Exercise: at which strain along [1-100] under uniaxial stress does the volume per atom of WN (WC type) reach 10.468 Å³, within 0.010 Å³? We answer this with PBE calculations in the unnamed plane-wave code. Consider only 0, +1.2, +2.4 and +3.6 %, since runs at any other setting are not possible here.

A first calculation at 0 % gives 10.334 Å³.

The value so far is too low. Since stretching a crystal usually gives it more volume, the next setting is +1.2 %. It gives 10.400 Å³.

A straight line through the last two runs reaches the target at about +2.4 %. The nearest available setting is +2.4 %, which gives 10.464 Å³.

The result is within the tolerance of the target value, so no further run is needed. The search took three runs.